# Al2Ru (Fddd): the biaxial strain in the (001) plane required for a specified volume per atom

The question addressed here was at which biaxial strain in the (001) plane the volume per atom of Al2Ru (Fddd) would equal 13.50 Å³ to within 0.04 Å³. It was answered with PET-OMAD-S calculations in UPET 0.3.1. The grid of settings comprised -2, -1, 0, +1 and +2 % only.

The first run, at 0 %, gave 13.69 Å³. The value obtained so far was too high. Since stretching a crystal usually gives it more volume, the next run used −2 %, which gave 13.29 Å³.

According to a linear estimate based on the last two runs, the target lay at about −0.9 %. The next run was therefore made at −1 %, giving 13.49 Å³. The result met the target of 13.50 Å³ within the tolerance, so no further runs were made.